### Search among crystals of space group I-4m2 for a target band gap

Candidates: 8 crystals of space group I-4m2. Target: a band gap of 2.2 eV, within 0.2 eV. Method mBJ, code VASP 6.6.1, one candidate per run. All calculations start from structures previously relaxed with PBEsol. The mean atomic mass of each candidate is already known and is listed below.

```
candidate  mean atomic mass (u)
GeSb2Se4                     90
LaYV2O8                      38
GeSb2Te4                    118
Si2SnC3                      35
ScTaSi2O8                    34
GeSb2S4                      63
ZrHfGe2O8                    45
In2BP3                       56
```

In earlier results for crystals of space group I-4m2, the band gap is mostly smaller when the mean atomic mass is higher. This is used to choose the next candidate. For ZrHfGe2O8, the first candidate, the band gap comes out as 6.1 eV. Since the value is above the target, a candidate with a higher mean atomic mass follows: GeSb2Se4, at 90 u. Result: 0.0 eV. Too low. The next choice is GeSb2S4, whose mean atomic mass is lower at 63 u. It yields 0.0 eV. Since the value is below the target, a candidate with a lower mean atomic mass follows: In2BP3, at 56 u. Result: 1.0 eV. The search ended without a match. The wanted crystal should have a mean atomic mass between 45 u and 56 u. None of the untried candidates lies in this interval. Closest: In2BP3, with 1.0 eV.